Step by step: screening crystals that contain sulfur for their mean nearest-neighbour distance

Which of 12 crystals that contain sulfur has a mean nearest-neighbour distance of 2.4187 Å, within 0.0100 Å? We calculate the mean nearest-neighbour distance with PBE+D3(BJ) in VASP 6.6.1, one candidate at a time. We already have the mean atomic mass for all the candidates, as listed here.

| candidate | structure | mean atomic mass (u) |
|---|---|---|
| VReS4 | P-6m2 | 61 |
| HfPtSe2S2 | P3m1 | 99 |
| Sn2Te2SeS | P3m1 | 101 |
| VWS4 | P-3m1 | 61 |
| V2Mo2Se3S5 | P3m1 | 58 |
| HfSn2S6 | R-3 | 68 |
| Ga3In9Te2Se9S | P31m | 93 |
| TiSn2Se3S3 | R3 | 69 |
| TiVSe3S | Pm | 61 |
| NbMoS4 | Pm | 53 |
| PtSnS4 | P-3m1 | 74 |
| Nb3WSeS7 | P3m1 | 64 |

When we look at earlier results for crystals that contain sulfur, a higher mean atomic mass tends to go with a larger mean nearest-neighbour distance. That gives us a sensible way to choose.

First up is TiSn2Se3S3, for which we obtain 2.5290 Å.

To bring the value down toward the target, we try NbMoS4, with a lower mean atomic mass of 53 u. The result is 2.4153 Å.

This crystal matches the target closely enough, and the search is complete.